Here the question is which of 10 crystals of space group I-4 gives a band gap of 0.5 eV. A deviation of 0.1 eV is allowed. The band gap is calculated candidate by candidate, using PBE in the unnamed code. For each candidate, the volume per atom has already been calculated. The values are collected below.

```
candidate   volume per atom (Å³)
SrZrSnPbO6                14.058
Hg2SnSe4                  30.091
Ag2ReTcO8                 14.837
K2CdSiSe4                 31.176
Ga2HgS4                   23.693
ZnGa2Se4                  25.046
BaCaHfSnO6                13.893
ZnAlInSe4                 26.450
Zn2SiGeAs4                22.814
KIn2AgTe4                 39.860
```

Among crystals of space group I-4, a larger volume per atom mostly goes with a smaller band gap. Earlier results show this. We use it to pick the next candidate.

Start with Ga2HgS4. The calculation gives 1.5 eV. That is too high. So the next crystal should have a larger volume per atom. The choice is K2CdSiSe4, with a volume per atom of 31.176 Å³. It gives 2.0 eV. This step went the wrong way. K2CdSiSe4 was chosen for its volume per atom, but the result moved away. The volume per atom alone does not decide. The search continues. A larger volume per atom should lower the result. Candidate KIn2AgTe4 (39.860 Å³) gives 0.5 eV. The search ends here. This crystal is the one sought.